# LaCuSeO (P4/nmm): reaching a target in-plane stress by varying the biaxial strain in the (001) plane

The question here is at which biaxial strain in the (001) plane the in-plane stress of LaCuSeO (P4/nmm) reaches 2.65 GPa, within 0.30 GPa. Calculations with PBE in CP2K answer it. Since the calculations can only be done at -2, -1, +1 and +2 %, the question really comes down to which of these settings gets closest.

I started at +1 %, which gives 1.35 GPa.

The current result is too low, and more stretching needs more tensile stress. Putting those two together, the next setting to try was +2 %. It gave 2.58 GPa. Since this is within the tolerance, the search is finished, with two runs in total.